This page records a search among 13 films with (10-10) faces that contain silver for a surface energy of 0.958 J/m², within 0.030 J/m². Each candidate is calculated in turn with PET-OMat-S in UPET. The mean nearest-neighbour distance of each candidate, known from earlier calculations, is listed in the table below.

<table>
<tr><th>candidate</th><th>crystal structure</th><th>film</th><th>mean nearest-neighbour distance (Å)</th></tr>
<tr><td>CrAgO2(10-10)</td><td>R-3m</td><td>5.2 Å</td><td>1.941</td></tr>
<tr><td>YAgPb(10-10)</td><td>P-62m</td><td>19.6 Å</td><td>2.996</td></tr>
<tr><td>ScAgGe(10-10)</td><td>P-62m</td><td>15.7 Å</td><td>2.718</td></tr>
<tr><td>In3Ag2(10-10)</td><td>P-3m1</td><td>8.3 Å</td><td>2.871</td></tr>
<tr><td>MgAl2AgAu2(10-10)</td><td>P-3m1</td><td>11.6 Å</td><td>2.660</td></tr>
<tr><td>CoAg(10-10)</td><td>R-3m</td><td>6.2 Å</td><td>2.524</td></tr>
<tr><td>Cu2Ag(10-10)</td><td>P-3m1</td><td>9.3 Å</td><td>2.545</td></tr>
<tr><td>AgPtBi2(10-10)</td><td>P-3m1</td><td>3.8 Å</td><td>2.796</td></tr>
<tr><td>Ca3Ag3SbAs2(10-10)</td><td>P-62m</td><td>18.7 Å</td><td>2.842</td></tr>
<tr><td>InAg3(10-10)</td><td>P-3m1</td><td>5.2 Å</td><td>2.854</td></tr>
<tr><td>AlAg(10-10)</td><td>P-3m1</td><td>7.7 Å</td><td>2.687</td></tr>
<tr><td>Li6ZnAg(10-10)</td><td>R-3m</td><td>5.2 Å</td><td>2.666</td></tr>
<tr><td>TiAgGe(10-10)</td><td>P-62m</td><td>11.7 Å</td><td>2.616</td></tr>
</table>

Among films with (10-10) faces that contain silver, a larger mean nearest-neighbour distance has mostly been found together with a lower surface energy in earlier results. The choice of the next candidate was guided by this.

AlAg(10-10) is calculated first, and its surface energy comes out as 0.675 J/m². The result is below the target. CoAg(10-10), whose mean nearest-neighbour distance is smaller (2.524 Å), is calculated next, and 0.952 J/m² is obtained. The search is complete at this point. The crystal sought is this one, found after two runs.